### Which strain along [100] under uniaxial stress yields the wanted volume per atom in NaZnP2HO7 (P-1)

At what strain along [100] under uniaxial stress does the volume per atom of NaZnP2HO7 (P-1) reach 11.501 Å³, within 0.008 Å³? Calculations with PBE in GPAW 26.7.0 answer this. Calculations can be done for -3, -1.5, 0, +1.5 and +3 % and for no other setting.

At +1.5 %, the result is 11.430 Å³. So far the result is too low. We know that stretching a crystal usually gives it more volume. That points to +3 %, which gives 11.504 Å³. The target is 11.501 Å³, and this result lies within the tolerance. We stop here.